## Searching crystals with the wurtzite structure for a given minimum direct gap

One of 9 crystals with the wurtzite structure is to be found whose minimum direct gap is 7.5 eV, to within 0.1 eV. PBEsol+D3(BJ) calculations in PySCF treat one candidate at a time. Before these calculations, each structure was relaxed with PBEsol.

The mean atomic mass of each candidate is already known:

| candidate | mean atomic mass (u) |
|---|---|
| AlN | 20 |
| ZnS | 49 |
| AlP | 29 |
| LiF | 13 |
| ZnTe | 96 |
| GeC | 42 |
| ZnO | 41 |
| ZnSe | 72 |
| InP | 73 |

For crystals with the wurtzite structure, a higher mean atomic mass has mostly gone with a smaller minimum direct gap in earlier results, and the choice follows this.

1. For AlN, the first candidate, the minimum direct gap is 4.2 eV.
2. To raise the result, the next crystal has a lower mean atomic mass: LiF, 13 u, giving 7.5 eV.

This crystal meets the target 7.5 eV, and the search ends.